This section looks for a crystal among 10 crystals that contain sulfur whose volume per atom is 26.624 Å³, give or take 0.400 Å³. Candidates are calculated one by one with r2SCAN in the unnamed plane-wave code.

The candidates and their known mean atomic mass are as follows.

```
candidate           mean atomic mass (u)
Sc2S3 (C2/m)                        37.2
In2Cu2SeS3 (C2)                     66.5
Pb6Te3Se2S (Pmm2)                  151.3
Li2CdSnS4 (Pmn2_1)                  46.7
Zr2S3O (Pmc2_1)                     49.1
ZnHg2TeS2 (Imm2)                   109.7
Zn5TeS4 (I-4m2)                     58.3
Ga2S3 (R-3)                         47.1
SnPbTeS (R3m)                      121.4
NbAgS3 (R3c)                        59.4
```

For crystals that contain sulfur, a higher mean atomic mass has mostly gone along with a larger volume per atom in earlier results. That trend guides which candidate to try. The search opens with Zn5TeS4, and its volume per atom is 21.204 Å³. Too low, so a higher mean atomic mass is called for. The next choice is ZnHg2TeS2, at 109.7 u, and it yields 26.597 Å³. So this crystal is the one sought, found in two runs.